The search looked for an electron affinity of 4.55 eV, within 0.20 eV, among 12 films that contain oxygen. Each candidate was calculated in turn in VASP at the HSE06 level. All crystals were taken in structures that had already been relaxed with PBEsol. Values of band gap from earlier calculations were available for all candidates and are given below.

```
candidate         crystal structure                    film  band gap (eV)
AgIO4(100)                    I-42m                  10.4 Å          1.772
Sc2GaInO6(10-10)              P-3m1                   5.8 Å          2.844
MgO(10-10)                 wurtzite                  17.2 Å          4.398
BaNiO3(11-20)                P6_3mc                   8.4 Å          2.534
Gd2O3(0001)                   P-3m1                  17.5 Å          5.261
YSc2Cu3O6(11-20)                  –  10 Å, Y at the surface          2.772
Al2O3(0001)                    R-3c                  10.8 Å          6.409
TiSiO4(100)                    Cmmm                  12.5 Å          2.774
YAlO3(11-20)                   R-3c                  10.5 Å          5.665
TeO2(001)                  P4_32_12                   7.4 Å          4.628
TiO2(101)                  I4_1/amd                  10.5 Å          4.018
Zn3W3Se4O8(001)                   –  7 Å, Se at the surface          0.705
```

The choice of candidates followed earlier results for films that contain oxygen, in which a larger band gap mostly came with a smaller electron affinity. The calculation for TiSiO4(100), the starting candidate, gave 5.94 eV. Since the value exceeded the target, the next candidate was TiO2(101), with a larger band gap of 4.018 eV. Its result was 4.51 eV. With this result the crystal sought was found, and no further candidates were calculated.